### Searching crystals of space group Cmmm that contain oxygen for a wanted lattice parameter a

To find which of 10 crystals of space group Cmmm that contain oxygen comes within 0.0300 Å of a lattice parameter a of 6.3023 Å, I ran SCAN in VASP 6.6.1 for one candidate at a time.

The table gives the known mean atomic mass of each candidate.

| candidate | mean atomic mass (u) |
|---|---|
| TiSiO4 | 23 |
| Si2GeSnO8 | 31 |
| NbV3O8 | 31 |
| HfSi2SnO8 | 40 |
| HfGeO4 | 53 |
| Ta3RuO8 | 64 |
| SiGeO4 | 27 |
| HfSnO4 | 60 |
| GePbO4 | 57 |
| TiGeO4 | 31 |

In earlier results for crystals of space group Cmmm that contain oxygen, the lattice parameter a was mostly larger where the mean atomic mass was higher. I took this as the guide for the search.

First candidate: TiSiO4, giving 6.2176 Å.

Since the value is too low, the next choice is SiGeO4, whose mean atomic mass is higher at 27 u. The result is 6.0411 Å.

Against the rule of thumb, SiGeO4 moved the value away from the target. The mean atomic mass evidently does not decide alone. I continued from there. Since the value is too low, the next choice is HfGeO4, whose mean atomic mass is higher at 53 u. The result is 6.4755 Å.

The last two results give a linear estimate of about 43 u for the mean atomic mass. Among the remaining candidates, HfSi2SnO8 is nearest at 40 u. It gives 6.2935 Å.

This crystal is the one being sought, so the search ends after four runs.